Screening crystals of space group R-3m that contain nitrogen for a set elastic constant C13

Which of 12 crystals of space group R-3m that contain nitrogen has an elastic constant C13 of 76 GPa, within 2 GPa? We calculate the elastic constant C13 of one candidate at a time with r2SCAN in the unnamed plane-wave code. The table below shows the formation energy of every candidate, taken from earlier calculations.

```
candidate  formation energy (eV/atom)
MgZn3C4N8                     −0.2876
LaY4N5                        −1.8584
SnN3                           0.9139
ScInN2                        −1.0322
MgSn3C4N8                     −0.0052
Ca3MgC4N8                     −0.9649
Y3AlN4                        −1.6626
AlIn3N4                       −0.1936
Y2ScInN4                      −1.4872
Mg2Ni3N                        0.1754
Ga3AlN4                       −0.4841
Ti3AlN4                       −1.7751
```

Earlier results for crystals of space group R-3m that contain nitrogen show that those with a higher formation energy mostly have a lower elastic constant C13. This trend guides the choice of candidates.

We begin with SnN3, which gives 50 GPa.

The result falls short. The next candidate, MgSn3C4N8, has a lower formation energy of −0.0052 eV/atom and yields 59 GPa.

On a straight line, the target sits at a formation energy around −1.7413 eV/atom. We pick Ti3AlN4, whose formation energy of −1.7751 eV/atom comes closest, and obtain 155 GPa.

A straight line through the last two results puts the target at a formation energy of about −0.3186 eV/atom. Of the remaining candidates, MgZn3C4N8 comes nearest with −0.2876 eV/atom, and it gives 77 GPa.

That matches the target of 76 GPa, and the search ends after four runs.